### Finding a match for a specified band gap on the k-point mesh among crystals of three elements

We searched among 11 crystals of three elements for one with a band gap on the k-point mesh of 1.38 eV, within 0.08 eV, calculating the band gap on the k-point mesh with PBE+U in VASP for one candidate at a time. Zero stands for any gap under 0.1 eV.

Values of the formation energy for all candidates are available from earlier calculations and are listed below.

```
candidate          formation energy (eV/atom)
EuCd2Ni4 (I4/mcm)                       −0.04
GdAl3Ru (Pm-3m)                         −0.55
V2CdF12 (I-42d)                         −2.77
EuY2S4 (I-42d)                          −2.36
Eu5Ni2B6 (R-3m)                         −0.23
CaNi2O4 (P2/c)                          −1.69
Cr3SbF12 (Im-3m)                        −2.90
GdVO3 (P2_1/c)                          −3.24
CsCo2O3 (C2/m)                          −1.31
CoCu5O4 (Aea2)                          −0.68
Fe6OF11 (Amm2)                          −2.51
```

Since earlier results for crystals of three elements show that a smaller band gap on the k-point mesh is mostly found where the formation energy is higher, the search was directed accordingly.

The initial calculation, for Fe6OF11, gives 1.67 eV. The value exceeds the target, and we therefore selected EuY2S4, whose formation energy of −2.36 eV/atom is higher. Its calculation gives 1.34 eV. The crystal thus meets the target of 1.38 eV within the tolerance and is the one the search was aimed at.